# Selecting from crystals that contain titanium by formation energy

Among 15 crystals that contain titanium, we seek one whose formation energy is -0.46 eV/atom, to within 0.10 eV/atom. Runs in VASP with PBE give the formation energy candidate by candidate.

From earlier calculations, the candidates have the following volumes per atom:

| candidate | structure | volume per atom (Å³) |
|---|---|---|
| Ti4CoSi | P4/mcc | 15.28 |
| ZrHfTi2Si4 | Pm | 16.27 |
| TiAl3O6 | R3 | 9.30 |
| TiTa2C3 | P-3m1 | 10.91 |
| TiAl2Ru3 | P-3m1 | 13.91 |
| TiPd5 | F-43m | 16.10 |
| Sr2HfTiO6 | P4/m | 13.12 |
| Sr2TiSnO6 | Amm2 | 13.23 |
| HfTiSnN3 | P3m1 | 13.62 |
| ZrTiO4 | P4/nbm | 10.77 |
| YTiO3 | P3m1 | 12.12 |
| LuTiSO6 | P312 | 11.04 |
| Zr2HfTiO8 | P-42m | 11.03 |
| TiAl2W | P4/mmm | 15.82 |
| TiMoN | I4_1md | 12.19 |

Among crystals that contain titanium, earlier results show that a larger volume per atom mostly goes with a higher formation energy. This guides the choice.

The candidate TiAl2W goes first and gives -0.15 eV/atom. The value is too high. Next comes Ti4CoSi, with a smaller volume per atom of 15.28 Å³, and it gives -0.43 eV/atom. This crystal meets the target of -0.46 eV/atom. The search ends after two runs.